Here's a search through 11 zinc vacancies for a defect formation energy of 5.6 eV (tolerance 0.1 eV). Each defect formation energy is a PBE calculation in the unnamed plane-wave code, done one candidate at a time.

From earlier calculations we already know the outward shift of the neighbours of every candidate:

```
candidate,crystal structure,defect,mean outward shift of neighbours (Å)
ZnCdO2,P-4m2,"Zn vacancy, cell of 31 atoms",0.40
Zn7HgSe2S6,Cm,"Zn vacancy (site 5 of 7), cell of 31 atoms",-0.07
ZnTe,zinc blende,"Zn vacancy, cell of 31 atoms",-0.15
ZnCr2O4,I4_1/amd,"Zn vacancy, cell of 27 atoms",0.10
Mg2Zn3O5,R3m,"Zn vacancy (site 2 of 3), cell of 29 atoms",0.24
ZnCdTe2,R3m,"Zn vacancy, cell of 27 atoms",-0.08
MgZn2O3,Cmc2_1,"Zn vacancy (site 1 of 2), cell of 23 atoms",0.20
ZnCd3Se3S,R3m,"Zn vacancy, cell of 31 atoms",-0.05
CaZnPI,R3m,"Zn vacancy, cell of 27 atoms",0.13
La2ZnNiSb4,P-4m2,"Zn vacancy, cell of 31 atoms",-0.24
MgZn3O4,P3m1,"Zn vacancy (site 1 of 3), cell of 31 atoms",0.18
```

Looking at earlier results for zinc vacancies, those with a larger outward shift of the neighbours tend to have a higher defect formation energy. I used that to pick candidates. I started with the Zn vacancy in ZnCd3Se3S, which gives 3.5 eV. Too low. Moving to a larger outward shift of the neighbours, the next candidate is the Zn vacancy in MgZn3O4 (0.18 Å), which gives 5.4 eV. Going by a straight line through the last two results, the target sits at roughly 0.20 Å in outward shift of the neighbours. Next is the Zn vacancy in MgZn2O3 (0.20 Å), the closest match left, at 5.6 eV. It's within the tolerance, so this is the one. Total: three runs.